### Locating a crystal of required volume per atom among crystals that contain zirconium

Among 10 crystals that contain zirconium we look for a crystal whose volume per atom is 16.70 Å³ to within 0.20 Å³. Each candidate is calculated separately with rSCAN, using VASP 6.6.1. The mean atomic mass of each candidate is known beforehand. The values are:

```
candidate	structure	mean atomic mass (u)
ZrSnPb2O6	P4mm	72.03
ZrNb2Pb3O9	P4/mmm	69.51
ZrPtSi2	Pmc2_1	85.62
Zr3HfO8	P-4m2	48.35
Zr2SnPb3O9	Amm2	71.12
ZrHfO4	R-3m	55.62
ZrHfCN	P3m1	73.93
Zr2NbO6	P-3m1	41.26
Zr3N	R-3c	71.92
ZrHfN2	P4/mmm	74.43
```

Earlier results for crystals that contain zirconium show that those with a higher mean atomic mass mostly have a larger volume per atom. This guides the choice of candidates.

For Zr2NbO6, chosen first, the result is 10.71 Å³. The result is below the target. The next candidate should have a higher mean atomic mass, and ZrHfCN (mean atomic mass 73.93 u) gives 12.61 Å³. This is too low, so a crystal with a higher mean atomic mass is taken next: ZrPtSi2, with 85.62 u. It gives 16.58 Å³. Since this value is within the tolerance of the target, the crystal is the one sought, found after three runs.